**Finding the biaxial strain in the (110) plane that gives GaInN2 (P-4m2) a chosen mean nearest-neighbour distance**

Our task is to find the biaxial strain in the (110) plane for which the mean nearest-neighbour distance of GaInN2 (P-4m2) comes to 2.031 Å, allowing a deviation of 0.001 Å. The calculations are done with SevenNet-l3i5+D3(BJ) in SevenNet. The available settings are -2, -1, 0, +1 and +2 %. Any answer therefore has to be one of these values.

The first run, at 0 %, gives 2.027 Å. The result so far is too low. Since stretching a crystal usually moves its atoms apart, the next setting should lie on the side that corrects this, so we ran +2 %, which gave 2.036 Å. The last two runs define a straight line, and it meets the target at about +0.9 %. Since +1 % is the nearest setting we can use, we run there and find 2.031 Å. This result meets the target within the tolerance, so we stopped the search at this point.